At which strain along [100] under uniaxial stress does Li4BrCl3 (Cmmm) have a minimum direct gap of 6.62 eV, to within 0.01 eV? Calculations with HSE06@PBE in GPAW are used to answer this. All structures come from an earlier relaxation with PBE. Runs are possible only at the following settings: -3, -2, -1 and 0 %.

Starting at 0 %, the calculation gives 6.57 eV.

Too low at the extreme setting means the remaining settings are all on one side. The next run uses -1 % and returns 6.62 eV.

That is close enough to 6.62 eV, and the search stops after two runs.